### Search over volume per atom for a target band gap of CaSe (zinc blende)

The question addressed is at which volume per atom the band gap of CaSe (zinc blende) reaches 3.19 eV, within 0.02 eV. This is answered by PBEsol calculations in the unnamed code. Only the settings 33.803, 34.364, 35.879, 35.937, 38.115 and 38.824 Å³ are available for the runs.

A first run was made at 35.879 Å³, giving 3.01 eV. A second run at 38.115 Å³ was needed, because the value was too low and one run alone gives no direction. It yielded 2.83 eV.

A linear estimate from the last two runs places the target near 33.643 Å³. The closest available setting is 33.803 Å³, where 3.18 eV was obtained. The tolerance is met, so the search is ended here.